Lattice parameter c of Co3MoSi3Ge (R3) as a function of pressure

The question here is at which pressure the lattice parameter c of Co3MoSi3Ge (R3) reaches 8.112 Å, within 0.003 Å. We answer it with calculations using PBEsol in Quantum ESPRESSO. Keep in mind that runs exist for 0, 2, 4 and 6 GPa only.

We start at 0 GPa, which gives 8.135 Å. We know that pressure usually shortens the lattice parameters. With the value too high, the next run uses 2 GPa and gives 8.113 Å. This meets the target within the tolerance. In total the search took two runs.